### Finding a prescribed formation energy within crystals of space group P-3m1

The task is to find, among 10 crystals of space group P-3m1, a crystal whose formation energy is −1.2904 eV/atom, with a tolerance of 0.1000 eV/atom. Each candidate is calculated in turn using MACE-MPA-0+D3(BJ) in MACE.

Previous calculations provide the mean nearest-neighbour distance of each candidate, and the table below gathers them together.

| candidate | mean nearest-neighbour distance (Å) |
|---|---|
| Ba3Hf2TiO9 | 2.2085 |
| Sc2GaInSe6 | 2.6361 |
| ZrSn4S10 | 2.5717 |
| Ce2HfO6 | 2.2476 |
| Sr3Nb2ZnO9 | 2.1518 |
| ZrSn2S6 | 2.5698 |
| SiSn4Se10 | 2.6719 |
| Zn3H4O5 | 1.3604 |
| ZnCd5O6 | 2.3171 |
| Sr3SO2 | 2.6825 |

The choice is guided by earlier results for crystals of space group P-3m1, in which those with a larger mean nearest-neighbour distance mostly have a higher formation energy as well.

1. First, ZrSn2S6 is calculated, giving −0.9159 eV/atom.
2. Since the value exceeds the target, the next candidate should have a smaller mean nearest-neighbour distance. This is ZnCd5O6, at 2.3171 Å, which yields −1.2424 eV/atom.

Since this agrees with −1.2904 eV/atom, the crystal sought has been found, after two runs.